Candidates from a set of 9 crystals of space group C2/m are calculated in turn, with r2SCAN in the unnamed plane-wave code, until one has a net spin moment per atom within 0.1 μB of 2.3 μB. All structures had been relaxed with PBE before these calculations.

For each candidate, the density of states at the Fermi level is already available from previous calculations.

```
candidate  DOS at the Fermi level (states/eV per atom)
Mn3CoTe4                                           0.5
Mn5Al2Ga3                                          0.5
Mn3NiTe4                                           0.2
Mn3CrTe4                                           0.3
Cd4Co3                                             0.4
Ni5Pt                                              0.8
Cr2NiTe4                                           0.5
Al2Ga3Fe5                                          0.6
Fe4Ni                                              0.9
```

Previous results for crystals of space group C2/m relate the two properties. Those with a higher density of states at the Fermi level mostly have a larger net spin moment per atom, and this directs the choice.

Starting with Mn3CrTe4, the result is 0.1 μB.

To raise the value, a candidate with a higher density of states at the Fermi level is taken: Fe4Ni, at 0.9 states/eV per atom. The result is 2.3 μB.

The search is complete. This crystal is the one that was looked for.